**What thickness of a film with (0001) faces gives Li3Al2 (R-3m) the surface energy we want?**

At which thickness of a film with (0001) faces does the surface energy of Li3Al2 (R-3m) reach 0.682 J/m², give or take 0.060 J/m²? Calculations with PET-OMat-S in UPET can answer that. Results can be obtained for 4.7, 9.4, 14.1 and 18.8 Å and nothing in between.

A first calculation at 18.8 Å yields 1.805 J/m². The opening run sat at one end of the range of settings, and its value was too high. With only one direction left to explore, we move to 14.1 Å, which produces 1.804 J/m². This is closer, but not there yet. The next run goes further, to 9.4 Å, and gives 1.800 J/m². The value is heading toward the target but falls short, so we push on to 4.7 Å, which gives 0.670 J/m². This is close enough to the target of 0.682 J/m², and the search stops.